# The pressure at which Cs2LiYCl6 (Fm-3m) reaches a target lattice parameter a

At which pressure does the lattice parameter a of Cs2LiYCl6 (Fm-3m) come to 10.2132 Å? We accept results within 0.0300 Å. The calculations use PBE in the unnamed code. The runs are limited to 0, 1.5, 3 and 6 GPa.

We begin with a run at 0 GPa. It gives 10.6201 Å. The value so far is too high. We know that pressure usually shortens the lattice parameters. So the next run used 3 GPa. It gave 10.2233 Å. This result is within the tolerance. The search took two runs in total.